Among 12 crystals of two elements, we look for one with a Fermi velocity of 2.7 ×10⁵ m/s, within 0.3 ×10⁵ m/s. The Fermi velocity is calculated with rev-vdW-DF2 in CP2K for one candidate after another. The atomic positions and cell shapes come from an earlier relaxation with PBE.

The table below lists the mean atomic mass of each candidate, which is already known.

```
candidate         mean atomic mass (u)
Pd2Pt (I4/mmm)                  135.97
MoP (WC type)                    63.46
LaSb (rock salt)                130.34
TiTa (CsCl type)                114.41
Zr2Au (I4/mmm)                  126.47
InPd (CsCl type)                110.62
Li3Ga (Fm-3m)                    22.64
CuO (P4_2/mmc)                   39.77
TiN (rock salt)                  30.94
ZrN (rock salt)                  52.62
InRh (CsCl type)                108.86
PdPt (I4_1/amd)                 150.75
```

Among crystals of two elements, a higher mean atomic mass has mostly gone together with a lower Fermi velocity in earlier results, and this guides our choice. Our first candidate, MoP, has a Fermi velocity of 6.1 ×10⁵ m/s. The value lies above the target. Moving to a higher mean atomic mass, we calculate Zr2Au, whose mean atomic mass is 126.47 u, and get 4.3 ×10⁵ m/s. Too high, then, and so the next candidate should have a higher mean atomic mass. We take PdPt (150.75 u) and find 2.7 ×10⁵ m/s. The search is finished, since this crystal comes close enough to 2.7 ×10⁵ m/s. It took three runs.